Objective: find the biaxial strain in the (001) plane at which the volume per atom of ScAlCu2O4 (C2/m) reaches 11.36 Å³ within 0.01 Å³. Each run is a PBEsol calculation in VASP 6.6.1. Runs are available only at the following settings: 0, +0.5, +1 and +1.5 %.

Run 1, at 0 %: 11.29 Å³.

The current result is too low. It is known that stretching a crystal usually gives it more volume. Accordingly, +0.5 % is chosen next. Result: 11.36 Å³. The search is terminated: the tolerance is satisfied after two runs.